Goal: find the strain along [001] under uniaxial stress at which PtIr7 (Fmm2) has a uniaxial stress of 6.883 GPa within 1.000 GPa, using r2SCAN calculations in VASP 6.6.1. Runs are possible only at -3, -1.5, +1.5 and +3 %.

Starting at +3 % yields 11.923 GPa. It is known that more stretching needs more tensile stress. With the current value too high, that points to +1.5 %, and the run there gives 6.528 GPa. The target of 6.883 GPa is met within the tolerance, and the search is complete after two runs. By interpolation, the setting for exactly 6.883 GPa is roughly +1.60 %.